**Tuning the maximum atomic spin moment of FeCo3S8 (R-3) by biaxial strain in the (0001) plane**

At which biaxial strain in the (0001) plane does the maximum atomic spin moment of FeCo3S8 (R-3) reach 0.73 μB, within 0.01 μB? This is determined by calculations with LDA in VASP 6.6.1. The calculations used structures previously relaxed with PBE. No settings other than -2, -1, 0, +1 and +2 % can be run.

At +2 %, 0.76 μB is obtained.

The first run was made at an end of the available range and gave a value that was too high, so only settings on one side remain. 0 % was run next and gave 0.70 μB.

By a straight line through the two latest results, the target lies at about +1.0 %. The run at +1 %, nearest to it, gives 0.73 μB.

The value is within the tolerance, and the search was stopped here, after three runs.